The goal is a crystal with an effective electron mass of 0.11 mₑ, within 0.01 mₑ, from a pool of 9 crystals of space group R3m that contain selenium. Calculations with rVV10, run in the unnamed code, check the candidates one by one. The table shows the band gap for every candidate, taken from earlier calculations.

```
candidate   band gap (eV)
Al2TeSe              0.83
BiSbTeSe2            0.30
Ge4Se3S              0.44
GeSb2Te3Se           0.33
InSbSe3              0.38
Ge4SnTe4Se           0.61
Ge4SeS3              0.52
MoSe2                0.80
Sc2TeSe2             0.42
```

Among crystals of space group R3m that contain selenium, a larger band gap has mostly gone with a larger effective electron mass in earlier results, and the search uses this to pick candidates.

Calculated first, GeSb2Te3Se yields an effective electron mass of 0.13 mₑ.

The value is above the target, so the next choice is BiSbTeSe2, with a smaller band gap of 0.30 eV, and it gives 0.11 mₑ.

That matches the target of 0.11 mₑ within the tolerance, so the search ends with this crystal.